## Screening crystals of three elements for a target effective electron mass

The question is which of 13 crystals of three elements has an effective electron mass of 0.84 mₑ, within 0.05 mₑ. I calculate the effective electron mass with LDA in SIESTA 5.4.2, one candidate at a time. All structures used here had already been relaxed with PBEsol. For each candidate, the band gap is known from earlier calculations:

| candidate | band gap (eV) |
|---|---|
| LiNbS3 (R-3) | 0.86 |
| AlGa2N3 (R3) | 2.74 |
| SrCO3 (Pnma) | 4.27 |
| ZnPbSe2 (P3m1) | 0.54 |
| Sc2ZnO4 (R3m) | 2.66 |
| YNbO4 (P2/c) | 3.34 |
| GaIn3O6 (R3) | 1.26 |
| YTaO4 (P2_1) | 2.98 |
| In2CdS4 (I-4) | 1.50 |
| GeSeS (P1) | 1.69 |
| LiGaS2 (Pmn2_1) | 1.40 |
| Ga2InP3 (P3m1) | 0.88 |
| Si2PbN4 (Pm) | 0.88 |

My choice follows a trend from earlier results for crystals of three elements: a larger band gap mostly means a larger effective electron mass.

Starting with In2CdS4, I obtain an effective electron mass of 0.18 mₑ. That is too low, so the next candidate should have a larger band gap. I chose YTaO4, whose band gap is 2.98 eV. It gives 1.35 mₑ. Linear estimate from the last two results: a band gap of about 2.33 eV. Nearest remaining candidate: Sc2ZnO4, with 2.66 eV. Result: 0.79 mₑ. This crystal meets the criterion, so I stopped after three runs.